## Search over biaxial strain in the (0001) plane for a chosen mean nearest-neighbour distance of SnBi2Sb2Te7 (P3m1)

Runs with rev-vdW-DF2 in VASP 6.6.1 are used to find the biaxial strain in the (0001) plane at which SnBi2Sb2Te7 (P3m1) reaches a mean nearest-neighbour distance of 3.109 Å. A deviation of up to 0.002 Å is accepted. Calculations are available only at 0, +0.8, +1.6 and +2.4 %.

At 0 %, the first run gives 3.098 Å. A result that is too low calls for a change of setting. The change is chosen because stretching a crystal usually moves its atoms apart. +1.6 % is taken next. It yields 3.114 Å. A linear estimate from the last two runs puts the target near +1.10 %. The closest setting that can be used is +0.8 %. The run there gives 3.106 Å. +0.8 % and +1.6 % are neighbouring settings. The target of 3.109 Å lies between their results. Neither result is within the tolerance. The closer one is +0.8 %, with 3.106 Å. A straight line between the two results reaches the target at about +1.10 %.